BP (wurtzite): finding the right biaxial strain in the (11-20) plane for a target volume per atom

Here's the question. At what biaxial strain in the (11-20) plane does the volume per atom of BP (wurtzite) reach 11.895 Å³, within 0.030 Å³? We answer it with PBEsol calculations in ABINIT. We can't pick any setting we like. We can run at 0, +0.8, +1.6 and +2.4 %, and only there.

We start at +0.8 %. That gives 11.746 Å³.

Right now we are too low. Here is the physics: stretching a crystal usually gives it more volume. That points to +2.4 %. The result is 12.088 Å³.

Put a straight line through those two points. The target sits at roughly +1.50 %. We run +1.6 %, the nearest setting, and get 11.916 Å³.

That is close enough to 11.895 Å³. The search is done after three runs.